## A search among crystals that contain calcium for a specified bulk modulus

This brief records a search among 10 crystals that contain calcium for a bulk modulus of 96 GPa (tolerance 7 GPa). Each candidate is calculated in turn with VASP 6.6.1 at the r2SCAN level.

For each candidate, the formation energy has already been calculated. These values are as follows.

| candidate | structure | formation energy (eV/atom) |
|---|---|---|
| SrCa3 | Cu3Au type | 0.01 |
| CaSiO3 | cubic perovskite | -3.12 |
| Ca5Se4S | Immm | -2.34 |
| CaMg2Sb2 | P-3m1 | -0.88 |
| CaCd3F8 | Pm-3m | -2.93 |
| Ca6SiGeO2 | Fm-3m | -1.69 |
| CaCl2 | Pbcn | -2.72 |
| CaF2 | fluorite | -4.26 |
| CaWO3 | cubic perovskite | -2.47 |
| Ca3SnO | Pm-3m | -1.82 |

Earlier results for crystals that contain calcium show that those with a higher formation energy mostly have a lower bulk modulus. This relation guides the choice of the next candidate.

Calculation begins with CaCl2, which gives 32 GPa.

Since the value falls short of the target, the next candidate has a lower formation energy. This is CaF2 (-4.26 eV/atom), which yields 91 GPa.

This is the crystal that was sought, and the search ends here.